There are 11 crystals that contain silicon. We need one with a minimum direct gap of 4.5 eV within 0.2 eV. Each candidate is run separately with LDA in VASP. Structures were not relaxed in these runs. They had been relaxed earlier with PBE.

Known mean atomic mass for all candidates:

```json
[
  {"candidate": "Ga2SiO5", "structure": "Pnma", "mean atomic mass (u)": 30.94},
  {"candidate": "Si3GeO8", "structure": "Immm", "mean atomic mass (u)": 23.74},
  {"candidate": "Si4GeSn", "structure": "Imm2", "mean atomic mass (u)": 50.61},
  {"candidate": "SnSiO4", "structure": "P6_3", "mean atomic mass (u)": 35.13},
  {"candidate": "MgSiO3", "structure": "P2_1/c", "mean atomic mass (u)": 20.08},
  {"candidate": "Li2MgSi2O6", "structure": "R-3", "mean atomic mass (u)": 17.30},
  {"candidate": "ZrHfSi2O8", "structure": "Cmm2", "mean atomic mass (u)": 37.82},
  {"candidate": "SiO2", "structure": "C222_1", "mean atomic mass (u)": 20.03},
  {"candidate": "TiSi2O6", "structure": "C222", "mean atomic mass (u)": 22.23},
  {"candidate": "Si7Ge8Sn", "structure": "Cm", "mean atomic mass (u)": 56.02},
  {"candidate": "Si5Ge3", "structure": "R3m", "mean atomic mass (u)": 44.79}
]
```

For crystals that contain silicon, earlier results show a trend: those with a higher mean atomic mass mostly have a smaller minimum direct gap. The search uses this.

1. First candidate: Ga2SiO5. Its minimum direct gap is 3.1 eV.
2. Too low. Next is a crystal with a lower mean atomic mass: SiO2, at 20.03 u. It gives 5.3 eV.
3. By a straight line through the last two results, the target lies near 24.00 u in mean atomic mass. Si3GeO8 is closest at 23.74 u. It gives 3.5 eV.
4. A linear estimate puts the target at about 21.68 u in mean atomic mass. The nearest candidate left is TiSi2O6, with 22.23 u. Result: 4.1 eV.
5. Too low. We choose MgSiO3, with a lower mean atomic mass of 20.08 u. It gives 4.5 eV.

The target was 4.5 eV. This crystal meets it, so the search stops.